At which biaxial strain in the (110) plane does the density of Rb3Ca2Cl7 (I4/mmm) come to 2.50 g/cm³, within 0.01 g/cm³? This was determined from PET-MAD-S 1.6 calculations performed in UPET 0.3.1. Runs are available at -2, -1, 0, +1 and +2 % and at no other settings.

The first run was performed at −2 % and gave 2.56 g/cm³. The value obtained so far was too high. Since stretching a crystal usually lowers its density, the next run used −1 %, which gave 2.53 g/cm³. The last two results, joined by a straight line, point to about 0.0 %. A calculation at the nearest available setting, 0 %, gave 2.50 g/cm³. The result is within the tolerance, and no further runs were needed. In total the search took three runs.

A complete record of these runs, given in the order in which they were performed, appears in the table below.

```
strain (%)  density (g/cm³)
−2                     2.56
−1                     2.53
0                      2.50
```